### Solution sheet: thickness of a film with (10-10) faces and the electron affinity of ZnS (P6_3mc)

We look for the thickness of a film with (10-10) faces that brings the electron affinity of ZnS (P6_3mc) to 3.98 eV. A deviation of 0.01 eV is allowed. The method is PBE, in CP2K. The choice of setting is limited to 6.7, 10, 13.3 and 16.7 Å.

Start at 13.3 Å. The result is 4.03 eV. This is above the target. With only one run, the direction is unclear. So we also run at 16.7 Å. The result is 4.06 eV.

The last step made things worse. So the next setting is 6.7 Å, on the opposite side. There we get 3.86 eV. The results at 6.7 Å and 13.3 Å bracket the target. The next run is at 10 Å, which lies in between. It gives 3.98 eV. This meets the target 3.98 eV. No further runs are needed.